Identifying a crystal with a chosen effective hole mass among crystals of space group Pm

We search 12 crystals of space group Pm for one with an effective hole mass of 1.25 mₑ to within 0.04 mₑ, computing each candidate in turn with LDA in VASP. The table lists the band gap for every candidate, taken from previous calculations.

```
candidate      band gap (eV)
Zn3BeCd4Te8            0.976
LaLu2YO6               3.646
Zn8Cd2TeSe4S5          0.855
YAlGa2P4               0.815
Al7GaAs8               1.303
Cd8Se7S                0.511
ZrSi5N8                2.636
Hf3GeSn4N8             1.266
Zn8Cd2Te5Se4S          0.399
AlIn7As2P6             0.560
Ga3AlN4                2.604
Si2GeN4                3.742
```

Earlier results for crystals of space group Pm show that a larger band gap mostly goes with a larger effective hole mass, which guides the choice of candidates.

1. First, Hf3GeSn4N8 is calculated, yielding 0.62 mₑ.
2. This is too low, so a crystal with a larger band gap follows: ZrSi5N8, with 2.636 eV. It gives 1.25 mₑ.

The search concludes with this crystal, which matches the target.